Which of the films that contain platinum has the wanted maximum atomic spin moment

Calculations with PBEsol in VASP, one candidate at a time, should find which of 12 films that contain platinum has a maximum atomic spin moment of 0.93 μB within 0.10 μB. The following table collects the density of states near the Fermi level of the candidates, as earlier calculations give it.

```
candidate           crystal structure                     film  DOS within 0.2 eV of the Fermi level (states/eV per atom)
Fe5Ni4Pt(110)                  P4/mmm                    5.4 Å                                                        1.0
CePt(110)                        Cmcm                    3.6 Å                                                        4.7
CrPtTe2(11-20)                  P-3m1                    4.2 Å                                                        0.5
Ni2PdPt(001)                        –   9 Å, Pt at the surface                                                        1.5
Ni4Cu2Pt3(001)                      –  12 Å, Cu at the surface                                                        1.3
Fe3CoNiPt(110)                   P4mm                    5.6 Å                                                        0.9
NiPt(10-10)                      R-3m                    5.4 Å                                                        1.7
AlCo2Pt(110)                     Pmmm                    8.5 Å                                                        1.3
FeCoPt(11-20)                    P3m1                    5.3 Å                                                        1.1
MnFeCo2Ni2Pt2(110)                  –   8 Å, Fe at the surface                                                        1.0
NiPtRu2(11-20)                   P3m1                    4.0 Å                                                        1.8
MnAl2Pt3(110)                       –  13 Å, Mn at the surface                                                        0.5
```

Earlier results for films that contain platinum show that those with a higher density of states near the Fermi level mostly have a smaller maximum atomic spin moment, and this guides the choice of the next candidate.

The search starts with MnFeCo2Ni2Pt2(110), whose maximum atomic spin moment comes out as 3.18 μB.

A higher density of states near the Fermi level should bring the value down, so we try NiPtRu2(11-20) (1.8 states/eV per atom) and find 0.51 μB.

A linear estimate gives a density of states near the Fermi level of about 1.7 states/eV per atom. NiPt(10-10) comes nearest among the remaining candidates, with 1.7 states/eV per atom, and its result is 0.89 μB.

This value meets the target of 0.93 μB, so the search has found its crystal.